**Identifying a crystal with a given effective electron mass among crystals of space group Pm**

Among 12 crystals of space group Pm, the crystal with an effective electron mass of 0.64 mₑ, within 0.02 mₑ, was searched for by calculating candidates individually with PBE in CP2K. The crystal structures used in these calculations had previously been relaxed with PBEsol.

Values of minimum direct gap for each candidate, taken from earlier calculations, are listed below.

| candidate | minimum direct gap (eV) |
|---|---|
| WPbO5 | 1.10 |
| Sc2AlGaCd2O8 | 2.08 |
| YAlGa2N4 | 1.88 |
| La2LuScO6 | 3.65 |
| KAgH2O2 | 1.25 |
| ScAl2GaN4 | 3.40 |
| BaCaHf2O6 | 3.92 |
| YAlIn2N4 | 1.05 |
| CdSnH2O4 | 1.09 |
| MgZn7O8 | 1.02 |
| Zn8Cd2TeSeS8 | 0.63 |
| AlGaSbP | 0.52 |

In previous work on crystals of space group Pm, crystals with a larger minimum direct gap were found for the most part to have a larger effective electron mass. This observation informed the order in which candidates were examined.

The search started with MgZn7O8, yielding 0.18 mₑ. With the result below the target, the search moved to La2LuScO6, whose minimum direct gap is larger at 3.65 eV, and obtained 0.65 mₑ. As the value lies within the tolerance, this is the crystal sought, found after two runs.